Tuning the volume per atom of InAgPCl (P-6m2) by pressure

To determine the pressure that gives InAgPCl (P-6m2) a volume per atom of 24.372 Å³ (within 0.100 Å³), I performed calculations with PBE in ABINIT. The available data are limited to the settings 0, 2, 4 and 6 GPa.

The first run, at 0 GPa, gives 26.474 Å³.
It is known that pressure lowers the volume per atom. With the current value too high, this points me towards 2 GPa, where the result is 25.288 Å³.
On a linear estimate from the last two runs, the target lies at about 3.5 GPa. The next run was therefore at 4 GPa, which is as close as the settings allow, and it gives 24.349 Å³.
This lies within the tolerance of the target, so I end the search here, after three runs.